At what pressure does the lattice parameter c of CrAl3O6 (R3) reach 13.2472 Å, within 0.0060 Å? We answer this with PET-OMat-S calculations in UPET. Calculations can only be run at the following settings: 0, 1.5, 3 and 6 GPa.

The run at 0 GPa comes out at 13.2796 Å.

Pressure usually shortens the lattice parameters, as is well established. With the value too high, the search moves to 3 GPa and obtains 13.2149 Å.

Drawing a straight line through the last two results suggests about 1.5 GPa. The nearest setting we can use is 1.5 GPa, giving 13.2468 Å.

This is close enough to 13.2472 Å, and the search ends after three runs.